For GaCuSeO (P3m1), the density depends on pressure. Which value gives 6.126 g/cm³, within 0.030 g/cm³? MACE-MPA-0 calculations in MACE 0.3.16 decide. Only a limited set of settings is available. It consists of 0, 2.5, 5, 7.5 and 10 GPa.

Run one is at 5 GPa. It yields 5.860 g/cm³.

We know that pressure raises the density. The current value is too low. This points to 10 GPa as the next setting. The result is 6.188 g/cm³.

One side of the target is at 5 GPa, the other at 10 GPa. The run at 7.5 GPa, between them, gives 6.033 g/cm³.

At this point the search stops. Neither 7.5 GPa nor 10 GPa is within the tolerance, although 6.126 g/cm³ lies between their results. The two are neighbours. Closest is 10 GPa, with 6.188 g/cm³. Interpolating linearly gives about 9.0 GPa for the target.

Here are the runs, in the order in which they were carried out.

\begin{tabular}{lr}
\hline
pressure (GPa) & density (g/cm³) \\
\hline
5 & 5.860 \\
10 & 6.188 \\
7.5 & 6.033 \\
\hline
\end{tabular}